### Dependence of the band gap of BaZr2PbO6 (Pmm2) on biaxial strain in the (001) plane

At which biaxial strain in the (001) plane does the band gap of BaZr2PbO6 (Pmm2) equal 3.894 eV, within 0.020 eV? LAK calculations in VASP 6.6.1 are used to answer this. Runs are available at 0, +1, +2 and +3 % and at no intermediate or further settings.

The run at +3 % is the first and gives 3.656 eV.

With the first run at the edge of the range giving too low a value, the search could only move in one direction. +1 % was therefore used next and gave 3.881 eV. The result is within the tolerance, which ends the search. In total, two runs were needed.